The volume per atom of Ni3PtGe4 (Cmmm) should come to 13.75 Å³, within 0.03 Å³. I searched for the pressure that does this, using PET-OMat-S in UPET. The calculations can only be done at 0, 2, 4 and 6 GPa, so those are the values to pick from.

I began with a run at 0 GPa. It came out at 13.98 Å³. We are too high at this point. It is known that pressure lowers the volume per atom. That points to 2 GPa, which gives 13.76 Å³. This lies within the tolerance of the target. The search took two runs.